Calculations with HSE06@PBE in GPAW were run on one candidate at a time to find which of 9 films with (001) faces had an ionisation energy of 3.6 eV, within 0.1 eV. These calculations started from structures that had already been relaxed with PBEsol.

Values of band gap for each candidate, taken from earlier calculations, were as follows.

```
candidate	crystal structure	film	band gap (eV)
LuNbO4(001)	P2/c	7.8 Å	5.564
Si(001)	diamond	16.3 Å, H-capped	1.516
HfO2(001)	P4_2/mnm	8.0 Å	4.789
Hf3Ge2O10(001)	–	8 Å, Ge at the surface	4.328
NaH(001)	rock salt	7.2 Å	4.054
Ba2ZrO4(001)	I4/mmm	13.4 Å	4.168
LiMgN(001)	Pnma	12.5 Å	1.328
Ta2ZnO6(001)	C2	5.8 Å	5.502
Mg5Zn2O7(001)	C2/m	13.2 Å	3.700
```

Candidates were picked using a trend seen in earlier results for films with (001) faces, where those with a larger band gap mostly showed a higher ionisation energy. The first calculation, for HfO2(001), gave 6.4 eV. Being too high, the value called for a crystal with a smaller band gap. Si(001), at 1.516 eV, was chosen and gave 5.2 eV. The result was above the target, so the next candidate had a smaller band gap. This was LiMgN(001) (1.328 eV), which gave 3.6 eV. With a result within the tolerance around the target of 3.6 eV, this crystal was taken as the match after three runs.